# Locating the pressure at which MgGa2O4 (spinel) attains a target density

We determine the pressure at which the density of MgGa2O4 (spinel) reaches 5.056 g/cm³ within 0.009 g/cm³, using CHGNet 0.3.0 calculations in the chgnet package. Calculations are available only at the following settings: 0, 1.5, 3 and 6 GPa.

Starting at 0 GPa, the calculation returns 5.006 g/cm³. The current value is too low. Since pressure raises the density, the next run uses 1.5 GPa and gives 5.057 g/cm³. This agrees with the target within the tolerance. The search ends after two runs. The interpolated setting for exactly 5.056 g/cm³ is about 1.47 GPa.